# Selecting one of the crystals that contain iron by its net spin moment per atom

Among 10 crystals that contain iron, we seek one whose net spin moment per atom is 1.47 μB, to within 0.05 μB. Each candidate is calculated in turn with RPBE, using SIESTA 5.4.2. Before these calculations, the structures were relaxed with a different method, PBE. The table below lists the density of states near the Fermi level of the candidates, as obtained in earlier calculations.

```
candidate           DOS within 0.2 eV of the Fermi level (states/eV per atom)
FeCo2Ni2 (I4/mmm)                                                         1.1
Fe2Co4SiPb (R-3m)                                                         0.6
FeCo2Pt2 (I4/mmm)                                                         0.9
MnFeNi3Pt3 (P-4m2)                                                        0.6
FeNiSi2O6 (R-3)                                                           0.5
FeIrP (Amm2)                                                              0.4
Fe2CoPd (R3m)                                                             0.8
MnFePt2 (I-4m2)                                                           0.6
Sc2FeNiO6 (R3)                                                            0.4
FeCo2Pd2 (I4/mmm)                                                         0.8
```

For crystals that contain iron, earlier results indicate that the net spin moment per atom is mostly larger where the density of states near the Fermi level is higher. The choice of candidate is guided accordingly.

For MnFePt2, the first candidate, the net spin moment per atom is found to be 0.13 μB. As the result is too low, we proceed to FeCo2Ni2, whose density of states near the Fermi level of 1.1 states/eV per atom is higher. The calculation gives 1.46 μB. This crystal is therefore the one sought, and the search ends here.